**Selecting a crystal from crystals that contain tungsten by its formation energy**

This part of the report searches 11 crystals that contain tungsten for one with a formation energy of −2.03 eV/atom, within 0.10 eV/atom, and the formation energy of each candidate is calculated in turn with SCAN in VASP.

From earlier calculations, the mean nearest-neighbour distance is available for every candidate, as shown in the following table.

| candidate | structure | mean nearest-neighbour distance (Å) |
|---|---|---|
| HfVWC2 | R3m | 2.1216 |
| Hf2WMoO10 | Pm | 1.8714 |
| W2MoSi4Ge2 | Fmm2 | 2.5911 |
| W2SiC | Pmm2 | 2.2746 |
| TaW4 | R-3m | 2.7204 |
| Ti2W3N5 | P-6m2 | 2.1478 |
| HfWO5 | Pm | 1.8793 |
| WMoPb2O8 | I-4 | 1.9168 |
| W3Mo2N5 | P-6m2 | 2.1647 |
| SrNiWPbO6 | F-43m | 2.1010 |
| TaVWC2 | R3m | 2.1099 |

Among crystals that contain tungsten, previous results suggest that when the mean nearest-neighbour distance is larger, the formation energy is mostly higher too, so this relation was used to select candidates. The first calculation was done for HfVWC2, and the result is −0.46 eV/atom. Since the result is too high, I chose a crystal with a smaller mean nearest-neighbour distance next, namely Hf2WMoO10 (1.8714 Å), and it gives −2.78 eV/atom. A linear estimate from the last two results places the target near a mean nearest-neighbour distance of 1.9523 Å. Among the candidates left, WMoPb2O8 is closest at 1.9168 Å, and its result is −2.05 eV/atom. Since this result lies within the tolerance, this crystal is the one being looked for, and the search was complete after three runs.